### A screen of crystals that contain aluminium by band gap

Out of 10 crystals that contain aluminium, which one has a band gap of 1.73 eV (within 0.20 eV)? To find out, we calculated the band gap for the candidates one after the other, using revPBE in Quantum ESPRESSO. The table below lists the volume per atom of each candidate, taken from earlier calculations.

| candidate | structure | volume per atom (Å³) |
|---|---|---|
| La2AlPtSi2 | Imm2 | 23.05 |
| TiAlMoC | P-3m1 | 13.76 |
| AlN | wurtzite | 10.76 |
| NbAl2 | P6/mmm | 16.49 |
| Al2GaInN4 | P-42m | 12.28 |
| AlGaO3 | R32 | 9.56 |
| Ba2TaAlO6 | P4/mmm | 13.29 |
| TaAl | P4/mmm | 16.94 |
| NbAlB4 | Pmmm | 8.90 |
| LaAlO3 | R-3c | 11.36 |

Our choice was guided by earlier results for crystals that contain aluminium, where those with a larger volume per atom mostly have a smaller band gap. We started with La2AlPtSi2, which gives 0.00 eV. That falls short of the target. Moving to a smaller volume per atom, we tried TaAl at 16.94 Å³, which gives 0.00 eV. This is lower than we want, so we went to Ba2TaAlO6, whose volume per atom of 13.29 Å³ is smaller. We get 1.09 eV. The linear estimate from the last two results is a volume per atom of about 11.15 Å³. We chose LaAlO3, the nearest of those left at 11.36 Å³, and got 4.13 eV. Following a straight line through the last two points, the target should be at a volume per atom of roughly 12.88 Å³. Al2GaInN4 (12.28 Å³) is the closest remaining candidate, and it gives 1.75 eV. So this is the crystal we were looking for.